Which share of Li replaced by Na gives LiC (Immm) a lattice parameter c of 6.35 Å, within 0.05 Å? Runs with PBE in GPAW are used to find it. Runs are available only at 0, 25, 50, 75 and 100 %.

Run one is at 50 % and gives 5.97 Å. This is below the target. A second run at 100 % is needed to see the trend. It gives 6.35 Å. The target of 6.35 Å is reached within the tolerance. The search ends here after two runs.